## Looking through crystals that contain cadmium for a wanted effective hole mass

Aim: among 11 crystals that contain cadmium, find one with an effective hole mass of 0.99 mₑ (tolerance 0.03 mₑ). Each candidate is calculated in turn with PBE, using GPAW with local orbitals. Earlier calculations already give the minimum direct gap of every candidate. Listed below.

```
candidate,structure,minimum direct gap (eV)
Cd3Pb2TeSe4,Cm,1.161
Zn5Cd5Se8S2,Cm,0.654
Zn3CdS4,P3m1,1.486
Mg2Cd2P2BrCl,C2,1.980
CdMoSnO6,P312,1.928
ZnCdSeS,Cm,0.996
Mg5Cd5Se8S2,Cm,1.205
Be3Cd5Te8,Cm,1.072
MgCdSeS,Cm,1.619
MgZn5Cd2S8,P3m1,1.584
CdPbSeS,R3m,0.939
```

Within crystals that contain cadmium, earlier results suggest that a larger minimum direct gap mostly means a larger effective hole mass. Candidates picked with that in mind.

Began with MgZn5Cd2S8 and got 0.56 mₑ. The value is too low, so the next pick has a larger minimum direct gap. Mg2Cd2P2BrCl, with 1.980 eV, gives 1.01 mₑ. This crystal meets the target of 0.99 mₑ. Search ended after two runs.